InAlN2 (R-3m): setting the electronic permittivity by means of strain along [0001] under uniaxial stress

The question addressed here is which strain along [0001] under uniaxial stress gives InAlN2 (R-3m) an electronic permittivity of 7.214, with a tolerance of 0.010. The answer is obtained from LDA calculations in VASP. Calculations are available only at the following settings: 0, +0.75, +1.5 and +2.25 %.

Starting at 0 %, the value obtained is 7.079. At the extreme setting used first, the computed value is too low. The remaining settings lie on a single side, and +0.75 % is taken next. It gives 7.142.

On a linear estimate from the last two runs, the target lies near +1.61 %. The closest setting available is +1.5 %, and the result there is 7.213. At +1.5 %, the value of 7.213 is sufficiently close to 7.214. In total, three runs were needed.

The runs described above are listed below in the order in which they were performed.

| strain (%) | electronic relative permittivity |
|---|---|
| 0 | 7.079 |
| 0.75 | 7.142 |
| 1.5 | 7.213 |